The goal is the biaxial strain in the (110) plane that brings the density of Al2Pt (antifluorite) to 7.916 g/cm³, with a tolerance of 0.006 g/cm³. The runs use r2SCAN in the unnamed plane-wave code. The search is limited to the settings 0, +0.8, +1.6 and +2.4 %.

At 0 %, the first calculation yields 8.036 g/cm³.

Because stretching a crystal usually lowers its density, a result that is too high points to +0.8 % as the next setting. That run gives 7.980 g/cm³.

From a linear estimate on the last two points, the target lies at about +1.71 %. The run at the nearest setting, +1.6 %, gives 7.941 g/cm³.

A linear estimate from the last two runs puts the target near +2.11 %. We run at +2.4 %, the closest available setting, and obtain 7.917 g/cm³.

The search ends at +2.4 % with 7.917 g/cm³, close enough to 7.916 g/cm³, after four runs.